The question is at which strain along [100] under uniaxial stress the volume per atom of Sr4InAuN2 (Amm2) reaches 25.416 Å³, within 0.030 Å³. I answered it with PBE calculations in SIESTA 5.4.2. The only settings I can do runs at are 0, +1.2, +2.4 and +3.6 %.

My first run was at 0 %, which gives 25.339 Å³. The result so far is too low, and stretching a crystal usually gives it more volume. That points to +2.4 %, and the run there gave 25.616 Å³. A linear estimate from the last two runs gives roughly +0.7 %, so the next run was at +1.2 %, the closest I can do, with 25.474 Å³. The target of 25.416 Å³ lies between the results for 0 % and +1.2 %, which are neighbouring settings, but neither result is within the tolerance. The closer one is +1.2 %, with 25.474 Å³. A straight line between the two results reaches the target at about +0.7 %.

For reference, this is the full list of runs, in the order they were done.

```
strain (%)  volume per atom (Å³)
0                         25.339
2.4                       25.616
1.2                       25.474
```